Fe3O4 (Fd-3m): dependence of the strain normal to the plane on biaxial strain in the (001) plane

Target: a strain normal to the plane of -1.171 % (tolerance 0.300 %) for Fe3O4 (Fd-3m), adjusted through the biaxial strain in the (001) plane. Method: SevenNet-0, SevenNet 0.13.0. Calculations are available only at -2.4, -1.2, +1.2 and +2.4 %.

Starting at -1.2 %, the calculation gives 1.237 %. Because a crystal that is stretched in a plane usually gets thinner across it and the present value is too high, setting +2.4 % was taken next. It gave -2.778 %.

Drawing a straight line through the last two points places the target at about +1.0 %. The run at +1.2 %, the nearest available setting, gives -1.342 %. This value lies within the tolerance of the target, and the search stops here.